### Finding a target effective hole mass within single layers

Which of 9 single layers has an effective hole mass of 1.07 mₑ, within 0.05 mₑ? The effective hole mass is calculated for one candidate at a time with GLLB-SC in GPAW 26.7.0. The crystal structures had been relaxed with r2SCAN+D3(BJ) before these calculations.

The table below lists the minimum direct gap of the candidates, as obtained in earlier calculations.

```
candidate,minimum direct gap (eV)
W2TeSe2S,2.021
ZrSn2S6,2.589
AlSe,4.067
CdCl2,6.666
MoTeSe,1.775
CaH2O2,9.312
ScHO2,7.760
Sb4Se3S3,2.234
BiBr3,5.048
```

The choice of the next candidate follows a tendency seen in earlier results for single layers, where a larger minimum direct gap mostly goes with a larger effective hole mass.

We start with MoTeSe, which gives 0.66 mₑ.

The value falls short of the target, so we turn to a larger minimum direct gap and calculate AlSe (4.067 eV), which yields 0.81 mₑ.

The last two results define a straight line that reaches the target at a minimum direct gap of about 8.040 eV. The nearest candidate still available is ScHO2, with 7.760 eV, and its result is 0.82 mₑ.

Because this is too low, the search moves to CaH2O2, a crystal with a larger minimum direct gap of 9.312 eV. Its result is 1.67 mₑ.

The search ends here without a match for the target of 1.07 mₑ. The results obtained so far, read alongside the guiding rule, indicate that the wanted crystal should have a minimum direct gap between 7.760 eV and 9.312 eV. No candidate that remains untried has a minimum direct gap in this interval. Of the crystals computed, ScHO2 came closest, with a value of 0.82 mₑ.